Finding a crystal with the right density among crystals of space group R-3m

Which of these 11 crystals of space group R-3m has a density of 5.53 g/cm³? We accept anything within 0.30 g/cm³ and check candidates one by one with PW91 calculations in SIESTA. The table below gives the mean atomic mass of each candidate, which we know in advance.

\begin{tabular}{lr}
\hline
candidate & mean atomic mass (u) \\
\hline
Zn12WMo & 76 \\
La4Hf3TiO14 & 62 \\
Y2Al3In3N8 & 45 \\
HfNbV4 & 79 \\
TaRu & 141 \\
Hf4WSi5 & 104 \\
Ni3Cu3Sn2 & 76 \\
ZrRuN2 & 55 \\
TlAuO2 & 108 \\
Sb & 122 \\
ScGaP2 & 44 \\
\hline
\end{tabular}

Earlier results for crystals of space group R-3m show that those with a higher mean atomic mass mostly have a higher density, and we use this to guide the choice.

1. The first candidate is ZrRuN2, which gives 8.49 g/cm³.
2. Too high. ScGaP2, whose mean atomic mass is 44 u, is lower in mean atomic mass and gives 3.98 g/cm³.
3. A straight line through the last two results puts the target at a mean atomic mass of about 48 u. Of the crystals left, Y2Al3In3N8 comes closest with 45 u, and it gives 6.25 g/cm³.

After three runs, the picture is this. Based on our results and the rule behind the search, the wanted crystal should have a mean atomic mass between 44 u and 45 u. When we check the untried candidates, not one of them has a mean atomic mass in that interval. So we close the search without finding it. For reference, the closest value we saw was Y2Al3In3N8's, 6.25 g/cm³.